### Finding a crystal with a given bulk modulus among crystals that contain gallium

Which of 11 crystals that contain gallium has a bulk modulus of 88.6 GPa, within 2.0 GPa? To answer this, the bulk modulus of one candidate after another is calculated with PET-MAD-S 1.6+D3(BJ) in UPET 0.3.1.

The mean nearest-neighbour distance of each candidate is already known from earlier calculations and is listed in the table below.

```
candidate     structure  mean nearest-neighbour distance (Å)
GaInSeS           P-6m2                               2.4974
Al4GaInAs6         P3m1                               2.4617
Ga3In3Sb2N4          Cm                               2.1258
Ga2InSb3           P3m1                               2.6799
AlGaAg2S4           I-4                               2.3285
AlGa2As3           P3m1                               2.4413
GaInAsN            P3m1                               2.1900
Ga4SbAs3           Amm2                               2.4667
Al5GaN6            P31m                               1.8867
Ga2In4Se5S           Cm                               2.5147
AlGa3In2As5P         P1                               2.4465
```

Previous work on crystals that contain gallium indicates that a larger mean nearest-neighbour distance usually accompanies a lower bulk modulus. This relation helps decide which candidate to try next.

1. The first calculation, for Ga2InSb3, yields a bulk modulus of 47.9 GPa.
2. To raise the value toward the target, we move to a smaller mean nearest-neighbour distance with Ga4SbAs3, whose mean nearest-neighbour distance is 2.4667 Å. Its result is 61.6 GPa.
3. Joining the last two results with a straight line points to a mean nearest-neighbour distance of about 2.0465 Å. Among those still untried, Ga3In3Sb2N4 (2.1258 Å) is nearest, and its result is 90.0 GPa.

This crystal meets the requirement, and the search is complete after three runs.